**Which share of O replaced by N brings Si2GeO6 (C2) to the wanted distance to the site's neighbours?**

We look for the share of O replaced by N at which the distance to the site's neighbours of Si2GeO6 (C2) reaches 1.7180 Å, within 0.0010 Å, and answer this with MACE-MPA-0 calculations in MACE. We restrict the search to 0, 2.78, 4.17 and 16.67 %, since the setup allows runs at these settings only.

The first result is 1.6932 Å, at 0 %. At the outermost setting the first run gives a value that is too low. The remaining candidates all lie on one side, and the next run, with 4.17 %, gives 1.6967 Å. We keep the direction and extend the step to 16.67 %. The result is 1.7185 Å. This is within the tolerance, so the search ends. By interpolation, the setting for exactly 1.7180 Å is about 16.38 %.